At which share of Br replaced by I does the volume per atom of Cs2SnPbBr6 (P4/mmm) come to 46.3 Å³, within 0.4 Å³? This is determined from PBEsol calculations carried out in GPAW. Calculations can be carried out only at 0, 16.7, 66.7, 83.3 and 100 %.

At 0 %, the first calculation yields 39.2 Å³. The search began at an extreme of the available settings. The value obtained there was too low, which leaves only settings on one side. Of these, 16.7 % is taken next and gives 40.8 Å³. Linear estimation from the last two results places the target near 74 %. The closest setting available is 66.7 %, where the value is 44.8 Å³. A straight line through the last two runs reaches the target at about 85 %. The nearest available setting, 83.3 %, gives 46.2 Å³. The target, 46.3 Å³, is thus reached within the tolerance after four runs.